Finding the biaxial strain in the (0001) plane that gives Ga2SbAs (P3m1) a wanted mean nearest-neighbour distance

Question: at what biaxial strain in the (0001) plane is the mean nearest-neighbour distance of Ga2SbAs (P3m1) equal to 2.5317 Å, within 0.0020 Å? Method: PET-OMAD-S calculations with UPET. The choice is limited to 0, +1, +2 and +3 %, the only settings at which runs can be made.

Start with 0 %: the result is 2.5078 Å. Because stretching a crystal usually moves its atoms apart, a value that is too low points to +1 %. That run gives 2.5181 Å. A straight line through the last two runs reaches the target at about +2.3 %. The nearest available setting is +2 %, which gives 2.5279 Å. We need to go further in the same direction. At +3 %, the result is 2.5373 Å. Neither +2 % nor +3 % lands within the tolerance, although their results lie on either side of 2.5317 Å. Of the two, +2 % comes closest, with 2.5279 Å. Linear interpolation suggests the target would be met at about +2.4 %.